**Searching among crystals of two elements for a wanted bulk modulus**

Which of 9 crystals of two elements has a bulk modulus of 66.7 GPa, within 6.0 GPa? To find out, I calculated the bulk modulus for one candidate at a time. I used SevenNet-l3i5 in SevenNet 0.13.0.

Earlier calculations give the volume per atom for every candidate. We collect them in the following table.

```
candidate           volume per atom (Å³)
SrCa3 (Cu3Au type)                  45.4
TiNi3 (Cu3Au type)                  11.7
NiF2 (rutile)                       11.5
Ni2Pd (Immm)                        12.5
ScN (zinc blende)                   14.7
Nb2W3 (R-3m)                        16.8
MnF2 (P4_2/mnm)                     13.8
Sc3Tl (Cu3Au type)                  23.2
TiO2 (P6_222)                       20.2
```

The choice of candidate follows earlier results. For crystals of two elements, the bulk modulus mostly falls as the volume per atom rises.

The first candidate is Nb2W3. Its bulk modulus comes out as 247.2 GPa.

The last result is above the target. So I looked for a larger volume per atom. Sc3Tl has a volume per atom of 23.2 Å³ and gives 70.4 GPa.

This crystal meets the target. No further candidates need to be checked.